Which of 11 crystals that contain tellurium has a mean nearest-neighbour distance of 3.106 Å, within 0.020 Å, is determined with PBE+D3(BJ) in VASP 6.6.1, the mean nearest-neighbour distance being calculated for one candidate at a time. Values of the mean atomic mass are known for all candidates and are summarised below.

```
candidate   structure  mean atomic mass (u)
ZrPtTeSe3          Cm                108.47
BeTe        rock salt                 68.31
WMoTeS3        Pmn2_1                 83.93
BiTeI          P6_3mc                154.49
GaCuTeSe         P3m1                 84.96
Nb2W2TeSe7         Pm                102.82
W3MoTe4Se4         Pm                122.81
BiSb3Te6         C2/m                133.99
ZrHfTe2Se2         Cm                113.81
WMoTe3Se         P3m1                123.59
InBiSb4Te9         Cm                130.62
```

It is known from earlier results for crystals that contain tellurium that the mean nearest-neighbour distance is mostly larger when the mean atomic mass is higher. The search is directed accordingly. As the first candidate, BeTe is calculated, and its mean nearest-neighbour distance comes out as 2.638 Å. The result falls short of the target, and a candidate with a higher mean atomic mass is therefore chosen, namely W3MoTe4Se4 (122.81 u). It yields 2.616 Å. Contrary to the rule of thumb, W3MoTe4Se4 gives a value further from the target, which shows that the mean atomic mass is not the only factor. The search goes on. As the value is too low, BiTeI is calculated next, its mean atomic mass being higher at 154.49 u. The result is 3.119 Å. The target value of 3.106 Å is reached with this crystal, after three runs in total.